# Identification of a crystal with a prescribed density of states near the Fermi level among crystals that contain ruthenium

Among 9 crystals that contain ruthenium, the one with a density of states near the Fermi level of 0.42 states/eV per atom, within 0.02 states/eV per atom, is sought. The density of states near the Fermi level is calculated for one candidate at a time with r2SCAN in VASP 6.6.1. The geometries were not relaxed in these calculations but had been optimized earlier with PBEsol. Known values of the mean atomic mass are collected for every candidate in the table below.

```
candidate,mean atomic mass (u)
RuMo (Amm2),99
ZrRuSi2 (Pmc2_1),62
Sr2HfRuO6 (C2/m),55
BaRu2Sb2S (P4/mmm),103
KLaRuSnO6 (F-43m),49
TaCo2Ru (P4/mmm),100
Zr3Ru2WSi3 (Amm2),83
Ga2RhRu (P4/mmm),86
ZnRuP2 (R3m),57
```

Candidates were chosen with reference to earlier results for crystals that contain ruthenium, which show that a higher mean atomic mass mostly goes with a higher density of states near the Fermi level. The calculation for Sr2HfRuO6, chosen as the first candidate, gives 0.26 states/eV per atom. With the result below the target, ZrRuSi2 is selected next for its higher mean atomic mass of 62 u. This yields 0.43 states/eV per atom. This is within the tolerance of the target, 0.42 states/eV per atom, and this crystal is therefore identified as the one sought. The search ended after two runs.